Target for InCuO2 (R-3m): lattice parameter a of 3.3101 Å, tolerance 0.0030 Å. The setting varied is share of O replaced by S. Calculations use r2SCAN+D3(BJ) in the unnamed plane-wave code. Only 0, 3.12, 6.25 and 12.5 % are open for calculation.

Run 1: 0 %, result 3.2923 Å.

Starting at an end of the range gave a value that was too low. That leaves settings on one side only. The next run uses 3.12 % and gives 3.3082 Å.

That meets the target of 3.3101 Å within tolerance. Search closed after two runs.